This entry documents a search for the pressure at which AlGa3O6 (Cm) attains a density of 5.045 g/cm³ (tolerance 0.020 g/cm³), using GFN1-xTB in tblite. Calculations are available only at the following settings: 0, 2, 4 and 8 GPa.

The search begins at 0 GPa, where the result is 4.964 g/cm³.

As pressure raises the density, and the value obtained so far was too low, the search continued with 2 GPa. The result was 5.047 g/cm³.

The result is close enough to 5.045 g/cm³, so no further runs are needed. The search took two runs.

An interpolation between the runs places the exact value of 5.045 g/cm³ near 1.95 GPa.